Among 9 crystals of space group Pnnm, one with a product of resistivity and mean free path of 10.03 ×10⁻¹⁶ Ω m², within 0.40 ×10⁻¹⁶ Ω m², is wanted. Calculations with PBEsol in the unnamed plane-wave code treat one candidate at a time. The following table gives the volume per atom of the candidates. The values come from earlier calculations.

| candidate | volume per atom (Å³) |
|---|---|
| Ta2C | 13.6 |
| Nb2C | 13.7 |
| W2C | 12.3 |
| Rh2B | 11.7 |
| PtGe2 | 17.4 |
| Pt2B | 12.9 |
| PtSn2 | 22.7 |
| Mo2C | 12.2 |
| PtSi2 | 15.8 |

Earlier results for crystals of space group Pnnm show that those with a larger volume per atom mostly have a larger product of resistivity and mean free path. This trend guides the choice of the next candidate.

We begin with PtSn2, which gives 11.66 ×10⁻¹⁶ Ω m². This is too high, so a crystal with a smaller volume per atom comes next. It is PtGe2, with a volume per atom of 17.4 Å³, and it gives 17.12 ×10⁻¹⁶ Ω m². The result for PtGe2 moved away from the target, against the rule of thumb. The volume per atom is evidently not all that counts. The search continues. Since the value is too high, the next candidate should have a smaller volume per atom. For Rh2B (11.7 Å³), the result is 9.80 ×10⁻¹⁶ Ω m². This lies within the tolerance. This crystal is the one that was sought.